Target: a strain normal to the plane of 0.80 % for NbWS4 (Cm), with a tolerance of 0.08 %. We vary the biaxial strain in the (100) plane and calculate each case with PBE+D3(BJ) in VASP 6.6.1. Only -2.4, -1.2, +1.2 and +2.4 % are possible settings for a run here.

The first run, at +1.2 %, gives -0.37 %. So far the result is too low. The physics helps here: a crystal that is stretched in a plane usually gets thinner across it. Following that, we run -2.4 % and obtain 0.75 %. The result matches 0.80 % within the tolerance, which ends the search after two runs.